Mo5B6 (Cmmm): density against biaxial strain in the (001) plane

Which biaxial strain in the (001) plane gives Mo5B6 (Cmmm) a density of 8.491 g/cm³, to within 0.030 g/cm³? Calculations with MACE-MPA-0 in MACE are used to find out. Consider only -3, -1.5, 0, +1.5 and +3 %, since runs at any other setting are not possible here.

The first run, at −1.5 %, gives 8.385 g/cm³. The current result is too low. It is known that stretching a crystal usually lowers its density. The search therefore moves to −3 %, which gives 8.511 g/cm³. The result is within the tolerance of the target value, so no further run is needed. The search took two runs.